At what biaxial strain in the (001) plane does Si4GeC5 (I-4m2) reach a volume per atom of 10.54 Å³, within 0.02 Å³? I addressed this with a series of LDA calculations in VASP. Calculations can be carried out only at the following settings: 0, +0.8, +1.6 and +2.4 %.

I began at +2.4 % and obtained 10.85 Å³. The value obtained so far was too high. Since stretching a crystal usually gives it more volume, I chose +0.8 % as the next setting, which gave 10.65 Å³. The last two runs, joined by a straight line, point to about -0.08 %. At 0 %, the closest available setting, I obtained 10.54 Å³. With this value inside the tolerance, I stopped the search after three runs in total.